We look for a formation energy of −2.02 eV/atom, within 0.10 eV/atom, among 9 crystals that contain barium. Each candidate is calculated in turn with r2SCAN in VASP.

Earlier calculations give the following values of mean nearest-neighbour distance for the candidates.

\begin{tabular}{lrr}
\hline
candidate & structure & mean nearest-neighbour distance (Å) \\
\hline
BaSrZrHfO6 & P4mm & 2.2367 \\
Ba6SiGeO2 & P4/mmm & 2.9050 \\
BaBe2P2 & I4/mmm & 2.4589 \\
BaHf2PbO6 & I4mm & 2.1854 \\
Ba3SrCa2O6 & P-62m & 2.5408 \\
Ba3Ru2O7 & I4/mmm & 2.1960 \\
Ba3ZrTi2O9 & Amm2 & 2.1071 \\
BaAg2S2 & P-3m1 & 2.7633 \\
Ba2Sr2Zr3HfO12 & P-1 & 2.2129 \\
\hline
\end{tabular}

In previous results for crystals that contain barium, the formation energy is mostly higher when the mean nearest-neighbour distance is larger. That trend guides which candidate to try.

The search begins with Ba2Sr2Zr3HfO12, whose formation energy is −3.66 eV/atom. Too low, so a larger mean nearest-neighbour distance is wanted next. BaAg2S2, with 2.7633 Å, gives −1.03 eV/atom. Through the last two results a straight line suggests a mean nearest-neighbour distance near 2.5561 Å. Ba3SrCa2O6, at 2.5408 Å, is the nearest of the remaining candidates and gives −2.85 eV/atom. No crystal was found. Over three runs, the results narrowed the expected mean nearest-neighbour distance to the range from 2.5408 Å to 2.7633 Å, and the rule used for the search points to the same range. None of the remaining candidates has a mean nearest-neighbour distance there. Ba3SrCa2O6 came closest, with −2.85 eV/atom.